Memo: biaxial strain in its plane needed to reach a target electron affinity for MoS2 (single layer)

Target: an electron affinity of 4.40 eV for MoS2 (single layer), within 0.04 eV. The setting varied is biaxial strain in its plane, and the electron affinity is calculated with HSE06 using VASP. Before these calculations, all structures were relaxed using PBEsol. Runs are available only at 0, +1, +2 and +4 %.

A first calculation at +1 % returns 4.19 eV. The result falls short of the target, and a single run cannot tell which way to move. At 0 %, the second run gives 4.00 eV. On a linear estimate the target lies at about +2.1 %. Running at the nearest available setting, +2 %, yields 4.38 eV. Since this is within tolerance, the search ends after three runs.